**Finding the share of As replaced by Si that gives Ga3InAs4 (P-43m) a chosen lattice parameter a**

The aim is to find the share of As replaced by Si at which Ga3InAs4 (P-43m) has a lattice parameter a of 5.7942 Å, to within 0.0010 Å. Each trial setting is calculated with MACE-MPA-0+D3(BJ) using MACE 0.3.16. Runs are available at 0, 6.25, 12.5 and 25 % and at no other settings.

At 12.5 %, the starting point, the calculation yields 5.7865 Å. The result is lower than wanted. Which way to move is not yet known from one run, so the next calculation is at 25 %. It gives 5.7762 Å.

Because the last step moved the result away from the target, we go the other way, to 0 %. The result is 5.7984 Å. At 6.25 %, the available setting closest to the linear estimate of 4.7 % from the last two runs, the result is 5.7937 Å. That is within the tolerance, and the search stops here, after four runs in total.